For 11 crystals of space group I-4m2, the elastic constant C11 is calculated with SevenNet-0 in SevenNet 0.13.0, candidate by candidate, until one reaches 128 GPa within 9 GPa. The following table lists the volume per atom for each candidate, taken from earlier calculations.

```
candidate,volume per atom (Å³)
InAu2Pd,18.04
Zr2SiGeO8,11.78
Ti2SiGeO8,10.42
In5Sb2P3,30.27
Zn4CuO5,12.28
Hf2SiGeO8,11.43
HfNiPtSi2,14.91
Al3As2P,22.55
TiAl2Ag,16.46
TaAl2Ru,15.45
LuTaSiGeO8,11.50
```

In crystals of space group I-4m2, the elastic constant C11 is mostly lower when the volume per atom is larger, as earlier results show. The search uses this trend to pick candidates.

For Ti2SiGeO8, the first candidate, the result is 340 GPa.

With the value too high, Al3As2P follows, with a larger volume per atom of 22.55 Å³. It yields 130 GPa.

This crystal is the one that was looked for, and the search ends after two runs.